The problem is to find the share of As replaced by N at which the density of GaAs (zinc blende) reaches 5.26 g/cm³, within 0.04 g/cm³. Calculations with PBEsol in VASP 6.6.1 are used to answer it. The admissible settings for a run are 0, 25, 50, 75 and 100 %. No other values can be treated.

The calculation at 50 %, our starting point, gives 5.78 g/cm³.

Because the value is too high and its dependence on the setting is not yet known, a second run follows at 0 %. It gives 5.29 g/cm³. This lies within the tolerance of the target, and the search ends here after two runs.